Among 10 crystals that contain tungsten, I looked for one with a phonon-limited resistivity at 300 K of 23.1 μΩ cm within 0.9 μΩ cm, calculating the phonon-limited resistivity at 300 K with r2SCAN in the unnamed code for one candidate at a time. The following table gives the previously calculated Drude plasma energy for each candidate.

```
candidate,Drude plasma energy (eV)
TiW2 (CdI2 type),5.8
VW (CsCl type),7.8
WP2 (C2/m),2.9
TiW3 (P4/mmm),7.0
NiW3 (Cu3Au type),6.8
IrW (P4/mmm),7.4
TiAlW2 (P4/mmm),4.9
Rh2W (Cmcm),4.8
NbWC2 (P-6m2),4.5
Ti3Ru2W (P4/mmm),5.6
```

For crystals that contain tungsten, previous results indicate that the phonon-limited resistivity at 300 K is mostly lower when the Drude plasma energy is higher. This guided my selection.

My first calculation was for WP2, giving 49.9 μΩ cm.

That is too high. Moving to a higher Drude plasma energy, I calculated TiW2, whose Drude plasma energy is 5.8 eV, and found 15.6 μΩ cm.

A linear estimate from the last two results places the target near a Drude plasma energy of 5.2 eV. The nearest remaining candidate is TiAlW2, with 4.9 eV, which gave 17.4 μΩ cm.

With the result too low, I selected NbWC2, which has a lower Drude plasma energy of 4.5 eV. It yielded 31.3 μΩ cm.

Drawing a straight line through the two most recent points, I expect the target at a Drude plasma energy of roughly 4.7 eV. I therefore calculated Rh2W, whose Drude plasma energy of 4.8 eV is the closest left, and obtained 22.5 μΩ cm.

The crystal thus meets the criterion, and the search was complete after five runs.